### Adjusting the pressure to reach a target volume per atom in RhO2 (rutile)

At which pressure does the volume per atom of RhO2 (rutile) reach 10.175 Å³? We allow a tolerance of 0.020 Å³ and find the answer with r2SCAN calculations in the unnamed plane-wave code. Only the following settings are open to us for calculations: 0, 1.5, 3 and 6 GPa. Any answer must come from one of these.

Our first calculation is at 0 GPa, and the result is 10.355 Å³.

At this point the result is too high. Here a basic fact helps us: pressure lowers the volume per atom. Following it, we choose 3 GPa for the next run and obtain 10.240 Å³.

A linear estimate from the last two runs puts the target at about 4.7 GPa. The nearest setting we can use is 6 GPa, which gives 10.132 Å³.

Here no available setting gives the target. The neighbouring settings 3 GPa and 6 GPa give results on either side of 10.175 Å³, yet both fall outside the tolerance. The nearest result comes from 6 GPa, which gives 10.132 Å³. If we draw a straight line between the two results, it meets the target at about 4.8 GPa.